In this part I wanted to find out which of 15 single layers has an electron affinity of 3.48 eV, within 0.10 eV. I calculated the electron affinity for one candidate at a time with vdW-DF-C09 in SIESTA. From earlier calculations, I already knew the band gap of each candidate. These values are listed here:

```
candidate  band gap (eV)
SrBi2Te4           1.278
ZnMoO4             2.961
ZrHf2Se6           0.502
In2SeS             1.820
GaS                2.700
ZrNCl              1.828
BN                 4.554
MoSe2              1.550
BiSbTe3            0.923
MgI2               3.711
MoTe2              1.125
CrClO              0.608
ZnBr2              3.609
PbO                2.634
IO3                1.267
```

Among single layers, a larger band gap mostly goes with a smaller electron affinity, according to earlier results. This helped me decide which candidate to try.

I began the search with IO3 and obtained 6.81 eV. The value was too high. I therefore picked BN, with a larger band gap of 4.554 eV, and got 1.49 eV. A straight line through the last two results puts the target at a band gap of about 3.324 eV. Of the candidates left, ZnBr2 (3.609 eV) comes nearest, and it gave 3.43 eV. This crystal is the one I was looking for, so the search ended there.